This part of the data set looks for a crystal among 9 crystals that contain niobium whose maximum zone-centre phonon frequency without LO shift is 432.52 cm⁻¹, to within 20.00 cm⁻¹. Candidates are calculated one after the other with PBEsol in VASP. The table below shows the volume per atom of every candidate, as known from earlier calculations.

| candidate | volume per atom (Å³) |
|---|---|
| Nb3W (P4/mmm) | 16.9 |
| TaNb2CN2 (P3m1) | 10.8 |
| K2TaNbO6 (Pmm2) | 12.7 |
| BaSrScNbO6 (R3) | 13.4 |
| NbSnC2 (P-4m2) | 15.1 |
| TaNb2VN4 (Pmm2) | 10.1 |
| TaNbGa2O8 (P2) | 10.6 |
| NbMo (P2_1/m) | 16.3 |
| Zr2HfNbN4 (P-6m2) | 11.3 |

For crystals that contain niobium, earlier results show that the volume per atom and the maximum zone-centre phonon frequency without LO shift mostly move in opposite directions, with a larger volume per atom usually meaning a lower maximum zone-centre phonon frequency without LO shift. This pattern guided which candidates were tried.

The search begins with TaNb2CN2, and the calculation gives 684.65 cm⁻¹. That result is too high, so the next candidate is a crystal with a larger volume per atom: NbSnC2, whose volume per atom is 15.1 Å³. It gives 620.44 cm⁻¹. Since the value lies above the target, the search moves to a larger volume per atom and takes Nb3W (16.9 Å³), which yields 241.26 cm⁻¹. From a straight line through the previous two points, the target should correspond to a volume per atom of about 16.0 Å³. The candidate nearest to this is NbMo, with 16.3 Å³, which gives 253.29 cm⁻¹. The search ended after four runs without a match. Taken together, the results so far and the rule that guided the search point to a crystal with a volume per atom between 15.1 Å³ and 16.3 Å³, but none of the untried candidates falls in that range. The closest result was that of NbMo, at 253.29 cm⁻¹.